At which pressure does the volume per atom of Mn2CoNi (Pmmm) come to 11.082 Å³, within 0.030 Å³? This is determined with MEAM in LAMMPS 22 Jul 2025. Computations were restricted to 0, 4, 8 and 12 GPa.

Starting at 4 GPa, the result is 11.294 Å³. 12 GPa is chosen next because the value is too high and pressure lowers the volume per atom. It gives 10.867 Å³.

From a straight line through the last two results, the target lies at about 8.0 GPa. We run at 8 GPa, the nearest setting available, and obtain 11.070 Å³. This meets the target within tolerance, which ends the search.